# Sheets that contain bromine with a prescribed electron affinity

Which of 10 sheets that contain bromine has an electron affinity of 4.7 eV, within 0.1 eV? Candidates are calculated one after another with LDA in GPAW. Structural relaxation preceded these calculations and was done with rev-vdW-DF2. Known values of the band gap from earlier calculations are collected for all candidates here.

| candidate | form | band gap (eV) |
|---|---|---|
| CrBr3 | single layer | 1.34 |
| CrSBr | single layer | 0.28 |
| AlTlBr4 | single layer | 2.53 |
| GePbPBr | 2 layers | 0.52 |
| MnZnBr4 | single layer | 1.13 |
| CdPbBr4 | single layer | 2.98 |
| MoBr2O2 | 2 layers | 0.93 |
| GaSBr | single layer | 1.30 |
| Al2InTlBr8 | 2 layers | 2.20 |
| InBr | single layer | 2.40 |

Earlier results for sheets that contain bromine show that those with a larger band gap mostly have a smaller electron affinity. This guides the choice among the candidates.

The search opens with CdPbBr4, whose electron affinity comes out as 3.9 eV.

With the result too low, Al2InTlBr8 is chosen for its smaller band gap of 2.20 eV. It returns 4.2 eV.

On a straight line through the previous two results, the target falls at a band gap of about 0.90 eV. Next is MoBr2O2 (0.93 eV), giving 5.9 eV.

Since the result exceeds the target, GaSBr follows, its band gap being larger at 1.30 eV. The result is 5.3 eV.

With the result too high, CrBr3 is chosen for its larger band gap of 1.34 eV. It returns 5.0 eV.

No match was found. Judging by the results gathered and the rule used to steer the search, the expected band gap lies between 1.34 eV and 2.20 eV, but none of the candidates not yet tried falls within it. Of the crystals computed, CrBr3 came closest, at 5.0 eV.